Setting the thickness of a film with (110) faces to get the target ionisation energy for InSb (zinc blende)

I wanted to find the thickness of a film with (110) faces at which InSb (zinc blende) has an ionisation energy of 4.922 eV (tolerance 0.001 eV), so I ran VASP 6.6.1 with HSE06+D3(BJ) at several settings. I should mention that the geometries were relaxed beforehand with PBEsol. Any run I do has to be at one of 4.6, 6.9, 9.2 and 11.5 Å, as no other settings are possible.

I started at 4.6 Å and got 5.164 eV. The value from my first run was too high, and that run had used the last setting available in that direction. That left one side only, so I tried 6.9 Å and got 4.925 eV. I was heading the right way but hadn't reached the target, so I tried 9.2 Å next. The result was 4.922 eV. This is close enough to 4.922 eV, and the search ended with that run.